Using MACE with MACE-MPA-0, the search determines the share of Ag replaced by Li at which the lattice parameter c of AgO (P4_2/mmc) equals 5.607 Å, within a tolerance of 0.007 Å. Calculations are limited to a fixed set of settings, namely 0, 6.25, 12.5 and 25 %.

At 25 %, the starting point, the result is 5.534 Å. With the starting setting at the edge of what is available and its result below the target, the search can only proceed in one direction. It moves to 6.25 %, where the calculation returns 5.635 Å. A linear estimate based on the last two runs gives about 11.4 %, and the run at the nearest available setting, 12.5 %, results in 5.610 Å. This meets the target within the allowed tolerance, and the search ends with three runs in total.